# Screening crystals that contain iridium by formation energy

This search goes through 12 crystals that contain iridium to find one with a formation energy of −0.296 eV/atom within 0.040 eV/atom. Candidates are calculated one by one using MACE-MPA-0 in MACE.

Here are the mean nearest-neighbour distances of the candidates, all from earlier calculations.

```
candidate	structure	mean nearest-neighbour distance (Å)
Ni3Ir	Pmm2	2.547
Au3Pd3Ir4	Pmmm	2.710
AlIr2W	Heusler	2.680
NiIr3Si4	R3	2.432
CoIr2Ru	C2/m	2.659
Ir2Si	P6_3/mmc	2.522
NiIr3	Cu3Au type	2.692
Al2Cu3Ir3	R-3m	2.580
IrRuO4	I4_1md	1.979
LaNiIrAs2	P4/nmm	2.627
Zr4CoIr3Sb4	P-43m	2.674
IrO2	Pa-3	2.029
```

Earlier results for crystals that contain iridium show that those with a larger mean nearest-neighbour distance mostly have a higher formation energy. We use this to guide the choice.

The search begins with NiIr3Si4. Its formation energy is −0.556 eV/atom. Too low. We pick Ni3Ir, whose mean nearest-neighbour distance is larger at 2.547 Å, and obtain 0.035 eV/atom. From a straight line through the last two results, the target should sit at a mean nearest-neighbour distance of about 2.483 Å. Ir2Si, with 2.522 Å, is the nearest remaining candidate and gives −0.304 eV/atom. That matches the target within the tolerance, and the search ends with this crystal.